# The pressure at which TiO2 (I4_1/amd) reaches a given lattice parameter a

The runs below search for the pressure that gives TiO2 (I4_1/amd) a lattice parameter a of 3.760 Å, allowing 0.001 Å either way. They were done with PBEsol in VASP. The data set contains runs for 0, 2.5, 5 and 7.5 GPa, and for no other settings.

The first setting tried is 7.5 GPa, and the result is 3.755 Å. The value so far is too low. Since pressure usually shortens the lattice parameters, the next run uses 5 GPa, which gives 3.760 Å. Since this falls within the tolerance, the search is complete.